Among 10 crystals that contain titanium, we look for one with a volume per atom of 13.42 Å³, to within 0.60 Å³. Candidates are calculated one after another with r2SCAN in the unnamed plane-wave code.

The table below lists the mean atomic mass of every candidate, known beforehand.

```
candidate         mean atomic mass (u)
Ti3C2 (R-3m)                     33.52
TiAu (CsCl type)                122.42
TiB (Pnma)                       29.34
TiH3 (I4/mmm)                    12.72
Ti3O (P6_3/mcm)                  39.90
TiH2 (I4/mmm)                    16.63
TiPt8 (I4/mmm)                  178.72
TiSeS (P3m1)                     52.97
Ti3AgN (Pm-3m)                   53.10
TiTe2 (rutile)                  101.02
```

Earlier results hold a useful trend for crystals that contain titanium. Their volumes per atom mostly rise with their mean atomic masses, so a higher mean atomic mass points to a larger volume per atom, and this guides the choice.

For the first candidate, TiAu, the result is 17.03 Å³.

Too high, so we move to a lower mean atomic mass. For TiTe2, with 101.02 u, the result is 28.64 Å³.

The step to TiTe2 went the wrong way, contrary to the rule of thumb. The mean atomic mass is only part of the picture. Since the result was too high, we chose TiH3, with a lower mean atomic mass (12.72 u). Its result was 5.74 Å³.

A straight line through the last two results puts the target at a mean atomic mass of about 42.33 u. Of the remaining candidates, Ti3O comes nearest, at 39.90 u, and gives 13.82 Å³.

Its value matches the target of 13.42 Å³ within the tolerance, so this is the crystal we were looking for.